Which of 11 crystals of space group R3m that contain phosphorus has a longitudinal speed of sound of 5.3 km/s, within 0.1 km/s, is determined by calculating the longitudinal speed of sound of one candidate at a time with GFN1-xTB in tblite.

The mean nearest-neighbour distance of each candidate is known from earlier calculations and is listed below.

\begin{tabular}{lr}
\hline
candidate & mean nearest-neighbour distance (Å) \\
\hline
Ga7As2P5 & 2.45 \\
GaAlP2 & 2.41 \\
In5As3P2 & 2.60 \\
Al4Ga3As3P4 & 2.41 \\
Al2AsP & 2.39 \\
Ga7As5P2 & 2.47 \\
Al7As5P2 & 2.40 \\
In7As5P2 & 2.61 \\
Al3GaAs3P & 2.41 \\
Al4AsP3 & 2.39 \\
Al8As4P3N & 2.27 \\
\hline
\end{tabular}

Within crystals of space group R3m that contain phosphorus, earlier results associate a larger mean nearest-neighbour distance mostly with a lower longitudinal speed of sound, which guides the choice.

For the first candidate, Al7As5P2, the longitudinal speed of sound comes out as 5.6 km/s. The result is too high. The next candidate therefore has a larger mean nearest-neighbour distance: Ga7As2P5, at 2.45 Å, which gives 5.2 km/s. The value is within the tolerance of the target, so this is the crystal that was looked for, and two runs were needed.